Which biaxial strain in the (0001) plane gives NaTi2BiO6 (R3) an in-plane stress of -8.380 GPa, to within 0.800 GPa? This is determined by calculations with PET-OMAD-S in UPET 0.3.1. No settings other than -2.4, -1.2, +1.2 and +2.4 % can be run.

The first run, at +1.2 %, gives 3.611 GPa. The result so far is too high, and more stretching needs more tensile stress. This points to -1.2 %. Result: -3.908 GPa. The last two results, joined by a straight line, reach the target at about -2.6 %. At -2.4 %, the nearest available setting, the result is -8.195 GPa. That meets the target of -8.380 GPa. Search complete.